At which share of Ga replaced by Al does the volume per atom of Ga2O3 (C2/m) reach 10.397 Å³, within 0.070 Å³? I answer this with PBE calculations in the unnamed code. Runs are available at 0, 25, 50, 75 and 100 % and at no other setting.

Starting at 100 %, I obtain 9.656 Å³. Because the first setting was already the last one available in its direction, a value that is too low leaves me with one side to search. I pick 75 % and obtain 10.023 Å³. The linear estimate from the last two runs is about 50 %. I use 50 %, the nearest available setting, which gives 10.397 Å³. At 50 % I get 10.397 Å³, which meets the target of 10.397 Å³. The search took three runs.

The table below lists all the runs I have just described, in the order in which I made them.

\begin{tabular}{lr}
\hline
share replaced (\%) & volume per atom (Å³) \\
\hline
100 & 9.656 \\
75 & 10.023 \\
50 & 10.397 \\
\hline
\end{tabular}